Problem: which of the 14 crystals of three elements has a maximum zone-centre phonon frequency without LO shift of 111.81 cm⁻¹, to within 20.00 cm⁻¹? The maximum zone-centre phonon frequency without LO shift is calculated with PET-OMat-S in UPET 0.3.1, one candidate at a time.

Earlier calculations give the mean nearest-neighbour distance of each candidate, listed below.

```
candidate  structure  mean nearest-neighbour distance (Å)
Ti2AlRu       P4/mmm                               2.6917
Zr2CoAg         Amm2                               2.6502
TaVH              Cm                               1.8502
Mn2Fe2Ni        Fmm2                               2.4289
TaCu3Se4       P-43m                               2.4642
Ge2Pb3C        I-4m2                               2.5894
MgCo6Si6      P6/mmm                               2.3595
Fe5Ni3Pt2       R-3m                               2.4489
TaGeC2          P3m1                               2.0352
MnCoPt2         P3m1                               2.5686
VWSi            I4mm                               2.6464
Co2IrRu       P4/mmm                               2.5850
Hg2BiCl          R3m                               2.8761
HfNbN2           P-6                               2.1445
```

Earlier results for crystals of three elements show that those with a larger mean nearest-neighbour distance mostly have a lower maximum zone-centre phonon frequency without LO shift. This guides the choice. We begin with Mn2Fe2Ni, which gives 295.10 cm⁻¹. Since the value exceeds the target, we choose a larger mean nearest-neighbour distance: MnCoPt2 (2.5686 Å), which gives 254.54 cm⁻¹. The value is too high. Moving to a larger mean nearest-neighbour distance, Ti2AlRu (2.6917 Å) gives 309.99 cm⁻¹. Against expectation, Ti2AlRu moved away from the target. The mean nearest-neighbour distance is therefore not decisive on its own. The search continues. Since the value exceeds the target, we choose a larger mean nearest-neighbour distance: Hg2BiCl (2.8761 Å), which gives 122.04 cm⁻¹. That matches the target within the tolerance, and the search is complete after four runs.